### Protocol: the biaxial strain in the (001) plane needed for a target band gap of CaF2 (fluorite)

Using FLEUR with PBE, I determine at which biaxial strain in the (001) plane the band gap of CaF2 (fluorite) is 7.456 eV, to within 0.004 eV. The geometries had been relaxed with PBEsol before I ran these calculations. My calculations are restricted to the settings -3, -2, -1 and 0 %, so I cannot evaluate any value in between.

I start at 0 %. The result is 7.407 eV.

The first run, at the extreme end of the available settings, gave a result that was too low, so only the settings on one side of it remain. I continue with -1 %, which gives 7.455 eV.

That meets the target of 7.456 eV within the tolerance, and the search ends after two runs.